I look for the pressure at which the volume per atom of ZnCu (CsCl type) comes to 11.729 Å³, within 0.040 Å³, using PBEsol in GPAW. Only the settings 0, 4, 8 and 12 GPa can be calculated here.

I start at 0 GPa, which gives 12.377 Å³.

The last result was too high. Since pressure lowers the volume per atom, the target lies toward 8 GPa, and that run gave 11.752 Å³. It meets the target of 11.729 Å³ within the tolerance, so I made no further runs.